The question here is which of 12 crystals of space group R3m that contain nitrogen has a minimum optical phonon frequency of 85.77 cm⁻¹, within 3.00 cm⁻¹. The minimum optical phonon frequency is calculated one candidate at a time with MACE-MPA-0 in MACE. Previous calculations have established the mean nearest-neighbour distance of each candidate. These values are collected here.

| candidate | mean nearest-neighbour distance (Å) |
|---|---|
| MgSnN2 | 2.07 |
| HfV4CN4 | 2.08 |
| MgSiN2 | 1.80 |
| Sc3AlGaN5 | 2.17 |
| Ti2NbVN4 | 2.11 |
| GaAlN2 | 1.91 |
| B4As2PN | 1.88 |
| Zr2Hf2C3N | 2.30 |
| Zr3Ti4N7 | 2.19 |
| TiCrSiN | 2.15 |
| MgGeN2 | 1.90 |
| ZrMoCN | 2.22 |

Earlier results for crystals of space group R3m that contain nitrogen show that those with a larger mean nearest-neighbour distance mostly have a lower minimum optical phonon frequency. This guides the choice of the next candidate.

The search begins with Sc3AlGaN5. Its calculated minimum optical phonon frequency is 95.52 cm⁻¹.

That is above the target, so we choose ZrMoCN, whose mean nearest-neighbour distance of 2.22 Å is larger. It gives 86.69 cm⁻¹.

It matches the target of 85.77 cm⁻¹ within the tolerance, and the search stops after two runs.